Target for SrCl2 (fluorite): a volume per atom of 26.382 Å³, within 0.080 Å³. I change the biaxial strain in the (001) plane and calculate each setting with PBEsol in VASP 6.6.1. My runs have to be done at one of -4.5, -3, -1.5 and 0 %.

Run 1 at 0 %: 27.545 Å³.

So far the result is too high. I know that stretching a crystal usually gives it more volume, so the next setting to try was −1.5 %. It gave 26.967 Å³.

By a straight line through the last two results, the target lies at about −3.0 %. I ran the nearest setting, −3 %, and got 26.409 Å³.

Good enough: the result is within tolerance, and I made three runs in total.

The table below collects the runs from this entry in the order I ran them.

```
strain (%)  volume per atom (Å³)
0                         27.545
−1.5                      26.967
−3                        26.409
```